On the pressure required for a prescribed mean nearest-neighbour distance of NbPtTe4 (P2/m)

This study seeks the pressure that brings the mean nearest-neighbour distance of NbPtTe4 (P2/m) to 2.711 Å, within 0.002 Å, by means of PBE+D3(BJ) calculations with VASP. Calculations could be carried out only at 0, 1.5, 3 and 4.5 GPa.

The first run, at 0 GPa, gives 2.733 Å. The current value is too high. As pressure usually brings the atoms closer together, the appropriate next setting is 1.5 GPa, for which the calculation returned 2.724 Å. The straight line through the preceding two runs meets the target at roughly 3.7 GPa. At the nearest available setting, 3 GPa, the result is 2.714 Å. The last step went in the right direction but not far enough, so the next run is made further on, at 4.5 GPa. It gives 2.705 Å. No available setting meets the target of 2.711 Å within the tolerance. The adjacent settings 3 GPa and 4.5 GPa bracket it, and the nearer result is that of 3 GPa, namely 2.714 Å. A straight line between the two results would reach the target near 3.5 GPa.